HSE06@PBE calculations in GPAW 26.7.0 locate the biaxial strain in the (001) plane that gives Al3GaIn2P2N4 (P1) a band gap of 2.26 eV, within 0.02 eV. The crystal structures come from an earlier relaxation with PBE. The setup permits calculations at 0, +1.2, +2.4 and +3.6 % and at no other settings.

A first calculation at 0 % returns 2.31 eV. The search opens at the extreme end of the range, and the result there is too high. That leaves settings on one side only. We run +1.2 % next and obtain 2.19 eV. This search ends without a qualifying setting. The neighbouring settings 0 % and +1.2 % bracket the target of 2.26 eV, and neither falls within the tolerance. The closest result belongs to 0 %, at 2.31 eV. Linear interpolation between the two results gives about +0.5 % for the target.